The goal is a crystal with a density of states near the Fermi level of 0.406 states/eV per atom, within 0.020 states/eV per atom, from a pool of 14 crystals of space group P3m1 that contain tin. Calculations with PBEsol, run in SIESTA, check the candidates one by one. Earlier calculations give the volume per atom of each candidate, as listed below.

```
candidate   volume per atom (Å³)
Ag2AuSn                   19.000
Si3GeSn2                  25.176
InAgAuSn                  22.424
CdSnTeSe                  33.212
VGeSnC                    18.061
CoCu2AuSn4                18.702
TaSnPbC                   21.154
InAuPdSn                  21.123
CuAuPdSn2                 18.753
VSnPbC                    20.636
SiGeSn2                   28.099
InCuAuSn                  20.265
GeSn2Pb3                  36.480
GeSnPbC                   22.665
```

A pattern from earlier results for crystals of space group P3m1 that contain tin helps here: those whose volume per atom is larger mostly have a density of states near the Fermi level that is lower.

1. For Ag2AuSn, the first candidate, the result is 0.295 states/eV per atom.
2. Since the result is too low, the search turns to VGeSnC, whose volume per atom is smaller at 18.061 Å³. Its result is 0.602 states/eV per atom.
3. The result is too high. Aiming lower, we pick a candidate with a larger volume per atom, namely CuAuPdSn2 with 18.753 Å³, and obtain 0.317 states/eV per atom.
4. The value falls short, which calls for a smaller volume per atom. Next comes CoCu2AuSn4, with 18.702 Å³, and it yields 0.414 states/eV per atom.

That matches the target of 0.406 states/eV per atom within the tolerance, so the search ends with this crystal.